### Finding the biaxial strain in the (0001) plane that gives ZnO (wurtzite) a chosen strain normal to the plane

We want to know the biaxial strain in the (0001) plane at which ZnO (wurtzite) has a strain normal to the plane of −1.550 %, to within 0.100 %. The runs below were done with PBE+D3(BJ) in VASP. Calculations are available only at the following settings: -1.5, -0.75, +0.75 and +1.5 %.

The first run, at −0.75 %, gives 0.730 %.
At this point the result is too high. It is known that a crystal that is stretched in a plane usually gets thinner across it. The search therefore continues with +0.75 %, and the value becomes −0.748 %.
Drawing a straight line through the last two results, we expect the target at about +1.56 %. The run at +1.5 %, the nearest setting we can use, gives −1.526 %.
That is close enough to the target of −1.550 %, and the search ends after three runs.

For reference, all of these runs are collected in the following table, in the order they were carried out.

| strain (%) | normal strain (%) |
|---|---|
| −0.75 | 0.730 |
| 0.75 | −0.748 |
| 1.5 | −1.526 |